Calculations with PBE in the unnamed code are carried out on 9 crystals that contain lanthanum, one at a time, to find one with a formation energy of -0.7856 eV/atom, within 0.1000 eV/atom. The table below lists the previously calculated volume per atom for each of the candidates.

```
candidate   structure  volume per atom (Å³)
La4NiPdO8        C2/m                 15.05
La6MgIn            Cm                 33.77
LaNbAlPbO6     P4/nmm                 12.47
La4BiSb          I4mm                 33.72
LaGa2BiO6       P-3m1                 14.23
NaLaTi2O6        Cmmm                 11.87
LaMnO3           R-3c                 12.18
LaNiHgSi         Cmmm                 20.85
LaScAl2O6         R32                 10.52
```

For crystals that contain lanthanum, previous results indicate that the formation energy is mostly higher where the volume per atom is larger. The next candidate is chosen on this basis.

The first candidate is LaScAl2O6, whose formation energy comes out as -3.1608 eV/atom. Since the result falls short of the target, the next candidate should have a larger volume per atom. La4BiSb, at 33.72 Å³, is selected and yields -0.8276 eV/atom. This crystal meets the criterion, and no further candidates need to be examined.